## Finding the pressure that gives In7Cu2Ag2Au (P2) the wanted lattice parameter a

For In7Cu2Ag2Au (P2), I'm looking for the pressure that gives a lattice parameter a of 5.19 Å ± 0.01 Å, using PBEsol in CP2K 2026.2. For this check, the available settings are 0, 2, 4 and 6 GPa, so the answer has to come from one of those.

Starting point 0 GPa, result 5.33 Å. The value so far is too high. Since pressure usually shortens the lattice parameters, the next run goes to 4 GPa, which gives 5.24 Å.

A linear estimate gives about 6.2 GPa. The closest available setting is 6 GPa, with 5.20 Å. Close enough to the target of 5.19 Å. Done after three runs.